The volume per atom of Al2GaP2N (P3m1) as a function of pressure

For Al2GaP2N (P3m1), which pressure brings the volume per atom to 16.54 Å³, give or take 0.03 Å³? We find out by running revPBE+D3(BJ) in Quantum ESPRESSO. Calculations can be done at 0, 1.5, 3 and 4.5 GPa and at no other settings.

The first run, at 4.5 GPa, gives 16.13 Å³. The current value is too low. From physics, pressure lowers the volume per atom, so the search moves on to 3 GPa. The result is 16.34 Å³.

Going by a straight line through the two latest runs, the target sits at about 1.6 GPa. We run at 1.5 GPa and obtain 16.56 Å³. This is within the tolerance, and no further runs are needed.